To find the biaxial strain in the (0001) plane at which La2O3 (P-3m1) has an in-plane stress of 3.15 GPa (within 0.70 GPa), I did a series of PBEsol runs with the unnamed code. I should mention that I'm limited to -3, -1.5, +1.5 and +3 %, and runs at any other setting aren't possible.

The first run, at +3 %, gave 6.12 GPa. So far the value had come out too high. As more stretching needs more tensile stress, the sensible next step was +1.5 %, and that run gave 3.29 GPa. That falls within the tolerance, so no further runs were needed.